## Which of the films with (110) faces has the electron affinity we need

I looked for one of 12 films with (110) faces with an electron affinity of 4.453 eV within 0.100 eV, calculating the candidates one by one with TPSS in VASP 6.6.1. The crystal structures themselves come from an earlier relaxation with r2SCAN.

Earlier calculations already give us the band gap for every candidate, listed here:

```
candidate,crystal structure,film,band gap (eV)
ZnO(110),zinc blende,8.0 Å,1.3
GaAgSe2(110),I-42d,8.4 Å,1.6
Na2PtH6(110),Fm-3m,10.2 Å,4.0
AlP(110),zinc blende,17.4 Å,1.3
NaI(110),rock salt,11.3 Å,3.5
Cd2TeSe(110),Pmn2_1,8.0 Å,1.2
InSb(110),zinc blende,9.4 Å,0.8
SnO2(110),rutile,13.5 Å,1.1
ZnSe(110),zinc blende,12.0 Å,1.9
LiInO2(110),I4_1/amd,6.1 Å,1.8
ZnF2(110),rutile,10.2 Å,3.3
H4BrN(110),P-43m,11.2 Å,4.1
```

Within films with (110) faces, earlier results point to a smaller electron affinity for those with a larger band gap in most cases, so I used that as a guide.

First up was Na2PtH6(110), at 2.383 eV. Being below the target, this pointed towards a smaller band gap, so I took LiInO2(110) next, with a band gap of 1.8 eV, and got 3.601 eV. Too low, so I moved to a crystal with a smaller band gap, namely SnO2(110) (1.1 eV), which gave 6.464 eV. A straight line through the last two results puts the target at a band gap of about 1.6 eV. Of those left, GaAgSe2(110) comes nearest with 1.6 eV, and it gave 4.129 eV. That is too low, so the next candidate had a smaller band gap: ZnO(110), at 1.3 eV. It gave 4.486 eV. So this is the crystal in question, and the search ended after five runs.